The aim is to find the strain along [100] under uniaxial stress at which the minimum direct gap of YTaSi2O8 (I-4m2) comes to 3.45 eV, within 0.01 eV. Calculations with PBE in CP2K are used for this. Runs may be made at -2, -1, 0, +1 and +2 %. No other settings are possible.

At -1 %, the first calculation yields 3.53 eV. Too high. With one run only, the direction is unclear, and a second run at -2 % is made. It yields 3.57 eV. A linear estimate through the two latest runs gives about +1.0 %. The run at the nearest setting, +1 %, yields 3.45 eV. The target is 3.45 eV, and this result falls within the tolerance. The search ends after three runs.